### Sn (bcc): the pressure required for a prescribed Fermi velocity

To determine at which pressure the Fermi velocity of Sn (bcc) comes to 14.71 ×10⁵ m/s (within 0.05 ×10⁵ m/s), we performed a series of LDA calculations with ABINIT. The crystal structures used in these calculations had previously been relaxed at the r2SCAN level. Runs can be carried out only at 0, 1.5, 3 and 4.5 GPa, with no intermediate settings.

The search starts at 0 GPa with a result of 14.36 ×10⁵ m/s. With the first run placed at one end of the range of settings and its result too low, all remaining candidates lie on a single side. Among them, 3 GPa comes next, and it gives 15.02 ×10⁵ m/s. According to a linear estimate from the last two runs, the target is reached at about 1.6 GPa. At 1.5 GPa, the closest available setting, we find 14.71 ×10⁵ m/s. This agrees with the target of 14.71 ×10⁵ m/s within the tolerance, and the search therefore ends here.

The table below lists all of the runs described above, in the order in which they were carried out.

```
pressure (GPa)	mean Fermi velocity (×10⁵ m/s)
0	14.36
3	15.02
1.5	14.71
```